## Searching among crystals that contain tantalum for a given formation energy

Among 13 crystals that contain tantalum, we look for one with a formation energy of -1.400 eV/atom, within 0.100 eV/atom. The formation energy is calculated with r2SCAN in the unnamed code for one candidate after another.

We start from values of mean nearest-neighbour distance that were already calculated for every candidate:

| candidate | mean nearest-neighbour distance (Å) |
|---|---|
| HfTa2SiC4 (P3m1) | 2.01 |
| Ta2NbN3 (P-6m2) | 2.22 |
| TaAu3 (P4/mmm) | 2.88 |
| Ba2LaTaO6 (R-3) | 2.18 |
| TiTaN2 (Imm2) | 2.16 |
| TaCo2N3 (C2/m) | 2.05 |
| Ti6TaCu4Mo (I4/mmm) | 2.69 |
| TaW2C (R-3m) | 2.32 |
| TaNb (Cmmm) | 2.86 |
| TaGaO4 (C2/m) | 1.89 |
| TaNb2Ru3 (P4/mmm) | 2.71 |
| ScTaO4 (P-4m2) | 2.01 |
| Ta4VC5 (R-3m) | 2.19 |

A useful guide comes from earlier results for crystals that contain tantalum. Those with a larger mean nearest-neighbour distance mostly have a higher formation energy, so we pick candidates with this in mind.

The search opens with TaGaO4. Its formation energy is -2.675 eV/atom. The value lies below the target. Moving to a larger mean nearest-neighbour distance, we calculate Ta2NbN3, whose mean nearest-neighbour distance is 2.22 Å, and get -1.336 eV/atom. This is the crystal we were looking for, and the search ends here after two runs.